## Finding the strain along [11-20] under uniaxial stress at which Ge (P6_3/mmc) has the desired mean nearest-neighbour distance

Calculations with LDA, run in CP2K, are used to find the strain along [11-20] under uniaxial stress that gives Ge (P6_3/mmc) a mean nearest-neighbour distance of 2.4072 Å within 0.0005 Å. Runs can be carried out at the following settings only: -1, -0.5, 0, +0.5 and +1 %.

A first run is made at 0 %. It gives 2.4158 Å. It is known that stretching a crystal usually moves its atoms apart. With the current value too high, this points to −0.5 % as the next setting, which gives 2.4114 Å. The last two runs, joined by a straight line, point to about −0.98 %. At −1 %, the nearest setting available, the result is 2.4070 Å. This is within the tolerance, and the search ends here.